# A target formation energy among crystals of space group R3m that contain iodine

The question was which of 15 crystals of space group R3m that contain iodine reaches a formation energy of -1.12 eV/atom within 0.04 eV/atom, and we answered it by calculating one candidate at a time with PBEsol in GPAW.

For each candidate the mean nearest-neighbour distance is already known from earlier calculations:

```
candidate   mean nearest-neighbour distance (Å)
CsGeI3                                   3.0930
Rb2SeI3Cl3                               2.8090
Cd2AsI                                   2.6568
KInPI                                    2.9651
InAgPI                                   2.7504
Cs2SI3Br3                                2.8784
Cd2PI                                    2.5850
CuAuI2                                   2.6246
AgBiPI                                   2.7983
Cs2SeI3Br3                               2.9510
AuBiPI                                   2.7868
Cs2WI3Br3                                2.8892
CuBiPI                                   2.6995
Cs2GeSnI6                                3.2003
NaInPI                                   2.8296
```

Earlier results for crystals of space group R3m that contain iodine show that those with a larger mean nearest-neighbour distance mostly have a lower formation energy, which guides the choice among these candidates. We started with CsGeI3, which gives -1.04 eV/atom. This is too high, so we turned to a crystal with a larger mean nearest-neighbour distance: Cs2GeSnI6, whose mean nearest-neighbour distance is 3.2003 Å, gives -1.09 eV/atom. This is within the tolerance, so the crystal sought has been found after two runs.